We look for a crystal with a mean nearest-neighbour distance of 1.69 Å, give or take 0.03 Å, among 12 crystals of space group P3m1. The calculations use PBEsol in the unnamed code and are done for one candidate at a time.

The mean atomic mass is already known for every candidate, as listed below.

```json
[
  {"candidate": "B2PN", "mean atomic mass (u)": 17},
  {"candidate": "GeC", "mean atomic mass (u)": 42},
  {"candidate": "MgCd2CoO4", "mean atomic mass (u)": 47},
  {"candidate": "HfTaCN", "mean atomic mass (u)": 96},
  {"candidate": "AlCuPt", "mean atomic mass (u)": 95},
  {"candidate": "CuAgRhIr", "mean atomic mass (u)": 117},
  {"candidate": "GaIn2SbAs2", "mean atomic mass (u)": 95},
  {"candidate": "Al3SbAs2", "mean atomic mass (u)": 59},
  {"candidate": "Al4GaP7N12", "mean atomic mass (u)": 23},
  {"candidate": "AlIn3As3N", "mean atomic mass (u)": 76},
  {"candidate": "YAlN2", "mean atomic mass (u)": 36},
  {"candidate": "TaCo2Cu", "mean atomic mass (u)": 91}
]
```

Earlier calculations on crystals of space group P3m1 show that the mean nearest-neighbour distance mostly increases with the mean atomic mass. This rule, which we apply only to crystals of space group P3m1, guides the choice.

A calculation for Al4GaP7N12 comes first and yields 1.78 Å. The result is above the target. The next candidate should have a lower mean atomic mass, so we take B2PN (17 u) and obtain 1.69 Å. That matches the target of 1.69 Å, and the search is complete.